We want the share of In replaced by Al at which GaInSb2 (C222) has a lattice parameter b of 23.68 Å, with a tolerance of 0.04 Å. Each run is a PBEsol calculation in VASP. Only the following settings can be used in a run: 0, 33.3, 66.7 and 100 %.

Starting at 66.7 %, the calculation gives 23.23 Å. This is too low. One run does not show which direction to go, so a second run is made at 0 %. It gives 23.69 Å. The value is close enough to the target of 23.68 Å, so no further run is needed.